### A worked search: matching a target bulk modulus among crystals of space group Pnnm

Which of 12 crystals of space group Pnnm has a bulk modulus of 47.4 GPa, within 4.0 GPa? We calculate the bulk modulus with MACE-MPA-0 in MACE, one candidate at a time. From earlier calculations, we already know the formation energy of each candidate. They are listed here.

```
candidate  formation energy (eV/atom)
LaAuSe2                       -1.2950
CoPdSn2                       -0.2225
InSe                          -0.4846
LaAuO2                        -2.1705
CoNiSn2                       -0.1090
CuPtSn2                       -0.3388
Mg3B2S6                       -0.9521
MgSi2B2                        0.1067
MgGe2B2                        0.2650
InTe                          -0.2887
Co2C                           0.1120
CuAuSn2                       -0.1084
```

A useful pattern from earlier results: among crystals of space group Pnnm, a higher formation energy mostly comes with a higher bulk modulus. We will use this as a guide. We start with CoNiSn2. The calculation gives 115.3 GPa. To bring the value down toward the target, we try LaAuSe2, with a lower formation energy of -1.2950 eV/atom. The result is 40.9 GPa. From a linear estimate through the last two points, the target lay near a formation energy of -1.1914 eV/atom. The nearest candidate left was Mg3B2S6, with -0.9521 eV/atom. Its result was 59.4 GPa. The search is now finished, and it has not found the crystal we were after. From the rule behind the search and the values computed so far, the formation energy should fall between -1.2950 eV/atom and -0.9521 eV/atom. Checking the remaining candidates shows that none of them is in this range. The nearest result came from LaAuSe2, at 40.9 GPa.